# Search over strain along [010] under uniaxial stress for a chosen density of Nb3MoN4 (Pmm2)

The density of Nb3MoN4 (Pmm2) depends on the strain along [010] under uniaxial stress. The aim is a value of 8.488 g/cm³, within 0.010 g/cm³. The runs use PBEsol in VASP 6.6.1. Calculations are available only at 0, +1.5, +3 and +4.5 %.

A first calculation at 0 % yields 8.557 g/cm³. A result that is too high calls for a change of setting. The change is chosen because stretching a crystal usually lowers its density. +3 % is taken next. It yields 8.411 g/cm³. The last two runs define a straight line. It meets the target at about +1.4 %. The next run is at +1.5 %, the nearest available setting, and gives 8.484 g/cm³. The tolerance is met. The search took three runs in total.